In this search, the setting that changes is the pressure, and the goal is a mean nearest-neighbour distance of 3.411 Å for CsCl (rock salt), within 0.020 Å. All runs use PBEsol in VASP. The calculations can only be carried out at a fixed set of settings, namely 0, 1.5, 3 and 6 GPa.

Starting at 0 GPa, the calculation returns 3.450 Å. The value so far is too high. Since pressure usually brings the atoms closer together, the next setting to try is 1.5 GPa, on the side this points to. It gives 3.358 Å. The search ends without a match. Between 0 GPa and 1.5 GPa, which sit next to each other among the available settings, the result passes through 3.411 Å, but neither run lands close enough. Of the two, 0 GPa comes nearest, at 3.450 Å. Interpolating in a straight line suggests the target would be reached at about 0.6 GPa.